## The biaxial strain in the (10-10) plane at which NiPd (WC type) reaches the wanted in-plane stress

Our aim was to tune the biaxial strain in the (10-10) plane until the in-plane stress of NiPd (WC type) came within 0.40 GPa of 3.87 GPa. All runs were done in LAMMPS with MEAM. The calculations could be done at -1.5, -0.75, +0.75 and +1.5 % only.

The run at +0.75 % comes out at 2.08 GPa. Since more stretching needs more tensile stress and our value was too low, it made sense to try +1.5 % next. That run gave 4.01 GPa. This is close enough to 3.87 GPa, and we are done after two runs. Between the runs we made, exactly 3.87 GPa should be reached near +1.446 %.